## Tuning the band gap of ZnS (P6_3mc) by biaxial strain in the (10-10) plane

Runs with PBE in GPAW search for the biaxial strain in the (10-10) plane that brings the band gap of ZnS (P6_3mc) to 1.857 eV, within 0.020 eV. Runs are possible only at -3, -1.5, 0, +1.5 and +3 %.

Run one: -3 %, giving 2.062 eV. Already at an end of the range, the first run gave a value that is too high. That leaves settings on one side only. Next is -1.5 %, which gives 2.054 eV. Going the same way, the search continues at 0 %. Result: 2.018 eV. The change helped but did not suffice. At +1.5 %, further along, the value is 1.854 eV. Here the search ends, since the result is within the tolerance. Interpolation between the runs puts exactly 1.857 eV at roughly +1.47 %.